The question was at which share of As replaced by Sb the volume per atom of Tl3AsS3 (R3m) reached 30.39 Å³, within 0.06 Å³. I answered it with calculations using PBE in VASP 6.6.1. Runs were possible at 0, 33.3, 66.7 and 100 % and at no other settings.

The starting point was 0 %, and the run there gave 29.15 Å³. The result from the first run, made at an end setting, was too low. Because no setting existed past that end, the search could only continue in one direction, and 66.7 % gave 30.08 Å³. From a linear estimate based on the last two runs, the target lay at about 89 %. I used 100 %, the nearest setting available, and got 30.35 Å³. That matched the target of 30.39 Å³ within the tolerance, so I stopped.